This search finds the strain along [001] under uniaxial stress for which ZnCdO2 (P4/mmm) reaches a volume per atom of 11.65 Å³, with a tolerance of 0.01 Å³. Runs use PBEsol in SIESTA. Only the following settings are available for runs: 0, +1.2, +2.4 and +3.6 %.

Run 1 is at 0 %: 11.52 Å³. The current value is too low, and stretching a crystal usually gives it more volume. The search therefore moves to +1.2 %. The result there is 11.58 Å³. From a straight line through the last two points, the target lies near +2.6 %. At +2.4 %, the nearest setting, the result is 11.65 Å³. The target is met within the tolerance, which ends the search.